At what share of P replaced by As does the longitudinal speed of sound of GaP (zinc blende) come to 4.98 km/s, within 0.06 km/s? Calculations with LDA in CP2K provide the answer. Only a fixed set of settings could be run, namely 0, 25, 50, 75 and 100 %.

At 25 %, the first calculation yielded 5.87 km/s. The value was too high. Since one run alone does not indicate the direction, a second run followed at 75 %, giving 5.25 km/s. A linear estimate from the last two results puts the target near 97 %. I used the closest available setting, 100 %, which gave 5.00 km/s. Since this value lies within the tolerance, no further runs were needed, and the search took three runs in total.